### Finding the share of Hf replaced by Ti that gives La2Hf2O7 (Fd-3m) a chosen band gap

We want the share of Hf replaced by Ti at which La2Hf2O7 (Fd-3m) has a band gap of 3.320 eV, give or take 0.090 eV, and find it with PBE in CP2K 2026.2. Before these calculations, all structures had been relaxed using PBEsol. Only the settings 0, 25, 50, 75 and 100 % are available for runs.

We start at 100 %, which gives 2.864 eV. With the first run at the end of the available range and its result too low, the search can only move one way. Next is 50 %, which gives 3.124 eV. Since the last step fell short of the target while moving the right way, we continue to 25 %. The result is 3.352 eV. The result lies within the tolerance, which ends the search after three runs.

The table below lists every run described above, in the order they were carried out.

```
share replaced (%)  band gap (eV)
100                         2.864
50                          3.124
25                          3.352
```